Using Elk 10.4.9 and PBE, a series of runs was performed on Ti2CN (P4/mmm) to locate the pressure at which its Fermi velocity equals 6.19 ×10⁵ m/s within 0.01 ×10⁵ m/s. The geometries were taken from an earlier relaxation performed with PBEsol. Runs can be carried out at 0, 2, 4, 6 and 8 GPa and at no other settings.

Starting at 0 GPa, the calculation returns 6.08 ×10⁵ m/s. With the first run at the outermost setting and its value too low, only settings on the opposite side are left to consider. The next run, at 2 GPa, gives 6.11 ×10⁵ m/s. According to a straight line through the last two values, the target should be met at roughly 7.3 GPa. The run at 8 GPa, the nearest setting available, gives 6.22 ×10⁵ m/s. From a linear estimate based on the last two runs, about 6.4 GPa is expected to give the target. The calculation is therefore run at 6 GPa and returns 6.18 ×10⁵ m/s. This result is close enough to the target, within the stated tolerance, and the search ends at this point.